Question: at which strain along [100] under uniaxial stress does the transverse strain of Sr2HfTiO6 (P4/mmm) reach -0.4 %, within 0.1 %? Answered with CHGNet 0.3.0+D3(BJ) calculations in the chgnet package. Runs are limited to -3, -1.5, +1.5 and +3 %.

Starting at -3 %, the result is 0.9 %. The value so far is too high. Since a crystal that is stretched in one direction usually shrinks across it, the next setting is -1.5 %, which gives 0.5 %. A straight line through the last two runs reaches the target at about +1.9 %. Nearest available setting: +1.5 %, giving -0.4 %. This meets the target within the tolerance, and no further runs are needed.

Runs, in the order made:

```
strain (%)  transverse strain (%)
-3                            0.9
-1.5                          0.5
1.5                          -0.4
```